Among 10 crystals of four elements, one with a minimum direct gap of 0.57 eV, within 0.10 eV, is sought. Candidates are calculated one at a time with PBE in GPAW 26.7.0. The structures used here had earlier been relaxed with PBEsol. The table gives the mean atomic mass, already known, for every candidate.

```
candidate	structure	mean atomic mass (u)
Sr2MgWO6	I4/m	47.94
Al2GaInSb4	Pmm2	90.69
Sn2Pb3Te4Se	Cm	144.84
Li2BeSiO4	Pc	14.37
Sr2ZrTiO6	Amm2	41.03
BaTi2SnO6	Imm2	44.78
RbY2CuS4	Cmcm	56.88
Cs2YAgCl6	Fm-3m	67.53
Ba2TaBiO6	Amm2	76.06
NaY2CuS4	Cmcm	49.07
```

Earlier results for crystals of four elements show that those with a higher mean atomic mass mostly have a smaller minimum direct gap, and this guides the choice.

The first calculation, for Sr2MgWO6, gives 3.08 eV.

That lies above the target. Choosing a higher mean atomic mass leads to Al2GaInSb4, at 90.69 u, which gives 0.56 eV.

This crystal is the one that was looked for, so the search ends here.